### Finding the pressure that gives NbWO5 (I4mm) its wanted lattice parameter c

This search asks at which pressure NbWO5 (I4mm) reaches a lattice parameter c of 9.062 Å, within 0.020 Å. The unnamed code with PBE supplies the values. The available runs use 0, 2, 4, 6 and 8 GPa, and nothing lies in between.

A first run at 0 GPa returns 9.392 Å. At this point the value is too high. The next run uses 2 GPa, because pressure usually shortens the lattice parameters, and it gives 9.285 Å. From a straight line through the last two points, the target lies at about 6.2 GPa. The nearest setting, 6 GPa, gives 9.055 Å. With this value inside the tolerance, no further run is needed.